Searching crystals that contain sulfur for a target band gap

The target is a band gap of 2.7 eV, with a tolerance of 0.1 eV. There are 15 crystals that contain sulfur to choose from. Each band gap comes from an HSE06 calculation in VASP 6.6.1. Before these calculations, all structures had been relaxed with r2SCAN.

The mean atomic masses of all candidates are known in advance. They are shown below.

| candidate | structure | mean atomic mass (u) |
|---|---|---|
| VCu3Se2S2 | Cmm2 | 58.0 |
| Ag4SiGeS6 | P1 | 60.4 |
| ZnCu2GeSe2S2 | Fmm2 | 60.9 |
| Mg2ZnHgTe2S2 | Fmm2 | 79.2 |
| Li2ZnGeSe2S2 | Fmm2 | 46.7 |
| Zr3HfS8 | Cmmm | 59.1 |
| Mg2CdSe2S | Imm2 | 58.5 |
| In4TeSe2S | Fmm2 | 97.1 |
| MgSnSeS | Pmm2 | 63.5 |
| ZnAg2GeSe2S2 | Fmm2 | 72.0 |
| ZnAlSbS | R3m | 61.5 |
| GaInTeS2 | Imm2 | 75.3 |
| InCuSeS | I2_12_12_1 | 72.3 |
| Hg2TeS | I-42d | 140.2 |
| YScB2S6 | R-3 | 34.8 |

The choice of candidate relies on earlier results for crystals that contain sulfur. In those results, the band gap is mostly smaller where the mean atomic mass is higher.

The first candidate is ZnCu2GeSe2S2. Its band gap comes out as 1.2 eV. The value is too low. The next crystal, YScB2S6, has a lower mean atomic mass of 34.8 u. The result is 2.8 eV. This matches the target of 2.7 eV within the tolerance. The search ends with this crystal.